This search covers 9 crystals of space group F-43m that contain rhenium. The target is an elastic constant C11 of 233.5 GPa, within 3.0 GPa, and each candidate gets its own MACE-MPA-0 run in MACE.

Earlier calculations provide the following values of formation energy for the candidates.

| candidate | formation energy (eV/atom) |
|---|---|
| CoCuRePb | 0.78 |
| Mg4GaRe | 0.57 |
| ScTaZnRe | -0.17 |
| HfTaZnRe | -0.17 |
| GaNiPtRe | 0.13 |
| YTaZnRe | 0.03 |
| Be4GaRe | -0.07 |
| MgTaZnRe | 0.08 |
| Zn4GaRe | 0.29 |

We use a trend from earlier results for crystals of space group F-43m that contain rhenium: where the formation energy is higher, the elastic constant C11 is mostly lower.

For YTaZnRe, the first candidate, the elastic constant C11 is 192.0 GPa. That falls short. A lower formation energy should help, so we take ScTaZnRe with -0.17 eV/atom. It yields 233.6 GPa. The result meets the target of 233.5 GPa, so this is our crystal.